**Which of the crystals of space group P4mm that contain phosphorus has the wanted density**

The density of 14 crystals of space group P4mm that contain phosphorus is not yet known. One with 9.24 g/cm³, within 0.30 g/cm³, is wanted. They are calculated one at a time with PBE in VASP. The mean atomic mass of each candidate is listed below. These values are already known.

| candidate | mean atomic mass (u) |
|---|---|
| Al3Sb2P | 59 |
| Al2GaP3 | 36 |
| OsWP3 | 93 |
| Sc2AlP3 | 35 |
| DyGe3P | 82 |
| ScAl2P3 | 32 |
| TaAu3P | 161 |
| Na3ScTlP3 | 51 |
| InP | 73 |
| SiP7 | 31 |
| InP2N3 | 36 |
| ScB2P3 | 27 |
| ReP2 | 83 |
| Al2GaP2 | 37 |

For crystals of space group P4mm that contain phosphorus, earlier results link mean atomic mass and density. A higher mean atomic mass usually comes with a higher density. The next candidate is chosen on this basis. The search starts with TaAu3P. The result is 10.39 g/cm³. The result lies above the target. Next is OsWP3, with a lower mean atomic mass of 93 u. It gives 9.31 g/cm³. This crystal meets the target of 9.24 g/cm³. The search stops here.